## Tuning the maximum zone-centre phonon frequency without LO shift of ZrO2 (P4_2/mnm) by biaxial strain in the (001) plane

For ZrO2 (P4_2/mnm), the biaxial strain in the (001) plane is sought at which the maximum zone-centre phonon frequency without LO shift equals 769 cm⁻¹ to within 3 cm⁻¹. The runs are done with PBEsol in GPAW. Runs are available only at 0, +1.2, +2.4 and +3.6 %.

A first calculation at +1.2 % yields 747 cm⁻¹. Too low, but the direction is not yet known, so the next run is at +3.6 %. It gives 708 cm⁻¹. A linear estimate points to roughly -0.2 %, so the next run is at the nearest setting, 0 %. It gives 768 cm⁻¹. The target of 769 cm⁻¹ is met within the tolerance, and the search is complete.